## Search over the strain along [010] under uniaxial stress for a target volume per atom of Na2SeO4 (Cmcm)

We searched for the strain along [010] under uniaxial stress that brought the volume per atom of Na2SeO4 (Cmcm) to 13.918 Å³, within 0.010 Å³, using PBEsol calculations performed with VASP. The grid of settings comprised -1.5, -0.75, 0, +0.75 and +1.5 % only.

A first calculation was made at +0.75 % and gave 14.048 Å³. The value obtained so far was too high. Since stretching a crystal usually gives it more volume, the next run used -0.75 %, which gave 13.924 Å³. The value was within the tolerance, and the search was complete after two runs.